Dependence of the volume per atom of NiSi2 (fluorite) on biaxial strain in the (110) plane

Calculations with PBEsol in CP2K 2026.2 serve to find the biaxial strain in the (110) plane that brings the volume per atom of NiSi2 (fluorite) to 13.02 Å³, to within 0.02 Å³. Calculations are available only at -2.4, -1.6, -0.8 and 0 %, so the answer must be chosen from these settings.

The first run, at 0 %, gives 13.12 Å³. The value so far is too high. Since stretching a crystal usually gives it more volume, the next run uses −0.8 %, which gives 13.01 Å³. This meets the target of 13.02 Å³ within the tolerance, and no further runs are needed.